Finding the pressure at which InTe (rock salt) reaches a given lattice parameter a

At which pressure does the lattice parameter a of InTe (rock salt) come to 6.137 Å, within 0.010 Å? This is found out here by a series of calculations with PBE, carried out in SIESTA 5.4.2. The choice of settings is limited, since a run can be set up only at 0, 2, 4, 6 and 8 GPa.

The first run is made at 0 GPa, and a value of 6.309 Å is obtained. So far the result is too high. It is known that pressure usually shortens the lattice parameters. Accordingly, 4 GPa is tried next, and 6.141 Å is obtained. The result is close enough to the target, 6.137 Å, and no further runs are needed. In total, two runs were made.